Selecting one of the crystals that contain indium by its density of states near the Fermi level

PBEsol calculations in VASP 6.6.1 are run on 11 crystals that contain indium, one at a time, until one shows a density of states near the Fermi level of 0.243 states/eV per atom within 0.020 states/eV per atom.

The table lists the mean nearest-neighbour distance of each candidate, taken from earlier calculations.

```
candidate,structure,mean nearest-neighbour distance (Å)
Zr3In,I4/mmm,3.0616
InCuAg2,P3m1,2.7385
InB3As2N2,P3m1,1.7847
Al5In2,I4/mmm,2.8827
AlIn5Cu3,P3m1,2.6353
Zr2GaInN4,Cmmm,2.2355
Sc2TiInO6,R3,2.0369
AlIn,R-3m,3.0543
InAu,Cm,2.8110
InH2F,P4/mmm,1.9468
InAgAuPd3,P3m1,2.7333
```

The choice follows a trend from earlier results for crystals that contain indium: where the mean nearest-neighbour distance is larger, the density of states near the Fermi level is mostly higher as well.

InB3As2N2 is calculated first and gives 0.066 states/eV per atom. To raise the value, the next choice has a larger mean nearest-neighbour distance: Zr2GaInN4, with 2.2355 Å, giving 0.255 states/eV per atom. That matches the target of 0.243 states/eV per atom, and the search among the crystals stops here.